Of 11 crystals that contain osmium, one with a volume per atom of 13.6 Å³, within 0.3 Å³, is sought. Each candidate is calculated in turn with AM05 in VASP 6.6.1.

Each candidate, with its mean atomic mass, which is already known:

```json
[
  {"candidate": "V6OsGe (Pm-3)", "mean atomic mass (u)": 71.1},
  {"candidate": "OsSi (CsCl type)", "mean atomic mass (u)": 109.2},
  {"candidate": "Al3GaOs2 (C2)", "mean atomic mass (u)": 88.5},
  {"candidate": "In12FeOs3 (Amm2)", "mean atomic mass (u)": 125.3},
  {"candidate": "Ru3OsGeSn3 (P1)", "mean atomic mass (u)": 115.3},
  {"candidate": "RuOs3GeSn3 (P1)", "mean atomic mass (u)": 137.6},
  {"candidate": "Os4GeSn3 (R3)", "mean atomic mass (u)": 148.7},
  {"candidate": "Ru2Os2GeSn3 (P1)", "mean atomic mass (u)": 126.4},
  {"candidate": "ZrOs (CsCl type)", "mean atomic mass (u)": 140.7},
  {"candidate": "In3Os (P4_2/mnm)", "mean atomic mass (u)": 133.7},
  {"candidate": "TiOs (CsCl type)", "mean atomic mass (u)": 119.0}
]
```

For crystals that contain osmium, earlier results indicate that mean atomic mass and volume per atom mostly rise together: a higher mean atomic mass usually means a larger volume per atom. The next candidate is picked on this basis.

1. First candidate: In12FeOs3, with a volume per atom of 21.8 Å³.
2. Too high. Next candidate, lower in mean atomic mass: V6OsGe (71.1 u), with 13.1 Å³.
3. Too low, so a crystal with a higher mean atomic mass is next: Al3GaOs2, with mean atomic mass 88.5 u. It gives 13.8 Å³.

The target is 13.6 Å³, and this crystal meets it. Total: three runs.